Using the unnamed code with HISS, the search determines the pressure at which the density of Ti3SbO2 (P-3m1) equals 6.87 g/cm³, within a tolerance of 0.02 g/cm³. Runs are possible only at the following settings: 0, 3, 6, 9 and 12 GPa.

A first calculation at 0 GPa yields 6.57 g/cm³. It is known that pressure raises the density. With the value so far too low, the workflow continues on the side this indicates and calculates 3 GPa, which yields 6.68 g/cm³.

From the last two points, a linear estimate places the target at roughly 8.2 GPa. The run at 9 GPa, the closest setting on offer, returns 6.87 g/cm³. Since the result falls inside the tolerance, the search is complete after three runs.